Search among crystals that contain selenium for a given effective electron mass

Using PBE+D4 in VASP, candidates from 8 crystals that contain selenium are calculated one after another to find an effective electron mass of 0.57 mₑ, within 0.03 mₑ.

Listed below is the band gap of every candidate, as obtained in earlier calculations.

```json
[
  {"candidate": "HgSe", "structure": "P3_221", "band gap (eV)": 0.6},
  {"candidate": "Ga3InSe4", "structure": "P3m1", "band gap (eV)": 0.6},
  {"candidate": "Ga3InSe2S2", "structure": "P3m1", "band gap (eV)": 0.9},
  {"candidate": "Hg3SeS2", "structure": "C2", "band gap (eV)": 0.9},
  {"candidate": "GaInSe3", "structure": "R3m", "band gap (eV)": 0.3},
  {"candidate": "Ga3InTe2Se2", "structure": "P3m1", "band gap (eV)": 0.3},
  {"candidate": "Na6Se2ClO8F", "structure": "Fm-3m", "band gap (eV)": 3.8},
  {"candidate": "Ba4TeSe3", "structure": "Pm-3m", "band gap (eV)": 1.8}
]
```

Guiding the choice is a trend seen in earlier results for crystals that contain selenium, where a larger band gap mostly goes with a larger effective electron mass. The first candidate is Ga3InTe2Se2, with an effective electron mass of 0.08 mₑ. With the result too low, Ba4TeSe3 is chosen for its larger band gap of 1.8 eV. It yields 0.40 mₑ. The value lies below the target, so the search turns to a larger band gap and takes Na6Se2ClO8F, at 3.8 eV. This gives 0.58 mₑ. With this result, the crystal sought has been found.